Among 12 crystals that contain gallium, a crystal with a shear modulus of 23.9 GPa, to within 2.0 GPa, was sought. Candidates were calculated one after another with MACE-MPA-0, using MACE. Earlier calculations had already provided the formation energy for each candidate, as shown below.

<table>
<tr><th>candidate</th><th>formation energy (eV/atom)</th></tr>
<tr><td>MgGaInSnN4 (Pm)</td><td>-0.292</td></tr>
<tr><td>Ga2SiSe (I-42d)</td><td>-0.210</td></tr>
<tr><td>LiGaSiO4 (C2/m)</td><td>-2.394</td></tr>
<tr><td>Al3Ga2Sb2As3 (R3m)</td><td>-0.292</td></tr>
<tr><td>AlGaInAs3 (Cc)</td><td>-0.347</td></tr>
<tr><td>Al2Ga2In4SbAs7 (Amm2)</td><td>-0.283</td></tr>
<tr><td>YAl2Ga5O12 (R3)</td><td>-2.445</td></tr>
<tr><td>Ga12Co3Ir (Amm2)</td><td>-0.298</td></tr>
<tr><td>GaInAg2O4 (P2/m)</td><td>-1.254</td></tr>
<tr><td>GaNi2As (Pmn2_1)</td><td>-0.313</td></tr>
<tr><td>AlGa7Sb3As5 (Cm)</td><td>-0.265</td></tr>
<tr><td>Ga2B3P3N2 (Cm)</td><td>-0.176</td></tr>
</table>

The choice of candidates was guided by earlier results for crystals that contain gallium, in which the shear modulus was mostly lower where the formation energy was higher.

The first calculation, for GaNi2As, yielded 42.9 GPa.

The value lay above the target, so the search moved to a higher formation energy. For Ga2SiSe, with -0.210 eV/atom, the calculation gave 23.1 GPa.

This crystal satisfied the requirement of 23.9 GPa, and the search closed after two runs.